**Which pressure gives BaBr2 (Pnma) the wanted static permittivity**

At which pressure does the static permittivity of BaBr2 (Pnma) reach 8.9, within 0.2? We answer this with PBEsol calculations in VASP. The setting can take the values 0, 2, 4 and 8 GPa, and runs at intermediate settings are not possible.

A first run at 0 GPa yields 10.9.

Run one was made at the edge of the available settings. Its value was too high, which leaves settings on one side only. Setting 2 GPa comes next and gives 9.2.

The last step went the right way but not far enough, so we continue to 4 GPa. It gives 8.4.

Between the neighbouring settings 2 GPa and 4 GPa, the result passes 8.9, but neither setting lands within the tolerance. The best available is 2 GPa, which gives 9.2. Interpolating linearly between the two results gives an estimate of about 2.7 GPa.

All runs so far are collected below in the order they were carried out.

| pressure (GPa) | static relative permittivity |
|---|---|
| 0 | 10.9 |
| 2 | 9.2 |
| 4 | 8.4 |